## Selecting a crystal by minimum direct gap from among crystals that contain gold

Among 9 crystals that contain gold, we look for one whose minimum direct gap lies within 0.040 eV of 1.017 eV. The calculations use VASP 6.6.1 at the PBE level, one candidate at a time. Before these calculations, all structures had been relaxed with PBEsol.

For all candidates, the mean atomic mass is available in advance:

| candidate | structure | mean atomic mass (u) |
|---|---|---|
| Nb2AuBiO6 | Pmm2 | 68.78 |
| ZnAu2O4 | I4_1/amd | 74.76 |
| Li3AuS2 | Ibam | 46.99 |
| In2AuCl3 | P-3m1 | 88.83 |
| Li2AuCl3 | P-3m1 | 52.87 |
| Cu5AuI6 | P3m1 | 106.34 |
| Cu5AuBr6 | P3m1 | 82.84 |
| AuBiO3 | Ama2 | 90.79 |
| Li12Au4SO11 | Amm2 | 38.54 |

The search draws on a trend seen in earlier results for crystals that contain gold, where a higher mean atomic mass mostly comes with a smaller minimum direct gap.

1. The calculation for Li12Au4SO11, the first candidate, yields a minimum direct gap of 1.714 eV.
2. The result lies above the target. We therefore move to a higher mean atomic mass and try ZnAu2O4 (74.76 u), which gives 1.415 eV.
3. As the value exceeds the target, a crystal with a higher mean atomic mass is chosen next. This is AuBiO3, at 90.79 u, and the result is 1.167 eV.
4. From the last two results, a linear estimate places the target at about 100.49 u in mean atomic mass. Among those left, Cu5AuI6 is nearest, with 106.34 u, and returns 0.863 eV.

After four runs, the workflow stops without finding a suitable crystal. The rule that guided the search, taken together with the values obtained, places the required mean atomic mass between 90.79 u and 106.34 u. No untried candidate lies within that interval. The nearest value came from AuBiO3, with 1.167 eV.